Task: find the biaxial strain in the (110) plane at which V2CN (P4/mmm) has a density of 6.199 g/cm³ (tolerance 0.010 g/cm³). Calculations are run with r2SCAN in VASP. Runs are possible only at the following settings: -2.4, -1.6, -0.8 and 0 %.

At 0 %, 6.049 g/cm³ is obtained.
The value so far is too low. Since stretching a crystal usually lowers its density, the next setting was taken on the side this indicates: -0.8 %, which gave 6.124 g/cm³.
A straight line through the last two runs reaches the target at about -1.60 %. The nearest available setting, -1.6 %, gives 6.201 g/cm³.
The value is within the tolerance, and the search was stopped here, after three runs.